We want the biaxial strain in the (0001) plane at which ReWMo2S8 (P3m1) has a density of 6.508 g/cm³. A tolerance of 0.010 g/cm³ is allowed. The runs use PBE+D3(BJ) in VASP. Runs are possible only at 0, +0.75, +1.5 and +2.25 %.

We start at 0 %. The result is 6.577 g/cm³. So far the value is too high. Physics helps here: stretching a crystal usually lowers its density. The next run therefore uses +1.5 % and gives 6.432 g/cm³. A straight line through the last two runs reaches the target at about +0.71 %. The nearest available setting is +0.75 %. It gives 6.508 g/cm³. Close enough. The search stops after three runs.